Which biaxial strain in the (110) plane brings the Fermi velocity of AlCo (CsCl type) to 3.09 ×10⁵ m/s, within 0.01 ×10⁵ m/s? PBE calculations in the unnamed plane-wave code are made at several settings to find out. Runs are available only at -0.5, 0, +0.5 and +1 %.

The run at 0 % comes first and gives 3.07 ×10⁵ m/s.

Since the value is too low and its trend unknown, the next run goes to -0.5 % and gives 3.09 ×10⁵ m/s. The value is close enough to the target, so no further run is needed. The search took two runs.